The biaxial strain in the (0001) plane giving WMoSeS3 (P3m1) a volume per atom of 18.16 Å³ (within 0.05 Å³) is sought. Each run uses r2SCAN+D3(BJ) in GPAW. Runs are available only at -1.2, 0, +1.2 and +2.4 %.

Initial setting 0 %, result 18.49 Å³. The result is too high, and stretching a crystal usually gives it more volume. That points to -1.2 %, which was run next and gives 18.13 Å³. At -1.2 %: 18.13 Å³. Meets 18.16 Å³. Search closed after two runs.